### Choice of the biaxial strain in the (0001) plane for a prescribed density of CdPbSe2 (R-3m)

At which biaxial strain in the (0001) plane does CdPbSe2 (R-3m) attain a density of 7.407 g/cm³ (tolerance 0.020 g/cm³)? This is addressed with r2SCAN calculations performed in the unnamed plane-wave code. Calculations are available only at the following settings: -1.5, 0, +1.5 and +3 %.

The first setting, 0 %, yields 7.614 g/cm³. It is known that stretching a crystal usually lowers its density. As the value so far is too high, the search moves to +1.5 %, which gives 7.501 g/cm³. From a straight line through the last two runs, the target lies at about +2.7 %. The run at +3 %, the closest available setting, gives 7.395 g/cm³. This meets the target of 7.407 g/cm³ within tolerance, and the search stops.